The minimum direct gap of SnO2 (rutile) depends on the pressure. Which pressure gives 1.29 eV, within 0.02 eV? PBE calculations in FLEUR MaX-R8.1 are used to find out. Relaxation of the structures was done earlier, with PBEsol. Runs are available only at 0, 1.5, 3 and 6 GPa.

The search starts at 0 GPa. The result is 0.98 eV. Since the first value was too low and came from an end setting, the search can only move one way. It moves to 1.5 GPa, which gives 1.06 eV. By a straight line through the last two results, the target lies near 5.8 GPa. So the next run is at 6 GPa. It gives 1.29 eV. This is within the tolerance. The search ends.